Which of 12 crystals that contain platinum has a Young's modulus of 155.1 GPa, give or take 5.0 GPa? To answer this, we calculate the Young's modulus of one candidate after another, using PET-OMat-S in UPET 0.3.1.

Earlier calculations already give the formation energy for each candidate, as listed in the following table.

```
candidate              formation energy (eV/atom)
Mn2Fe2Ni7Pt5 (P2)                         -0.2105
Ti2AuPt (P4/mmm)                          -0.6440
Co5PtSi3 (Amm2)                           -0.3694
Ta3NbPt2 (Pmc2_1)                         -0.3349
Fe5Pd4Pt (P4/mmm)                         -0.0971
NiPt3Si3Ge (Pm)                           -0.5586
FeCoNiPt (P4/mmm)                         -0.1118
MnNi9Pt2 (Cmmm)                           -0.0823
ThPtPb (P-62m)                            -0.7693
TaInPt (half-Heusler)                     -0.3797
CoPt2Mo3Si3 (P3m1)                        -0.1375
Fe2Co3Ni2Pt (R3m)                          0.0294
```

Among crystals that contain platinum, earlier results show that the Young's modulus is mostly higher when the formation energy is higher, which gives us a sensible order in which to test the candidates.

As a first candidate we take Co5PtSi3, which gives 180.9 GPa. Too high. A crystal with a lower formation energy should bring us closer, so we try NiPt3Si3Ge with -0.5586 eV/atom, which gives 157.9 GPa. With this result the search is over, because this crystal is the one being sought.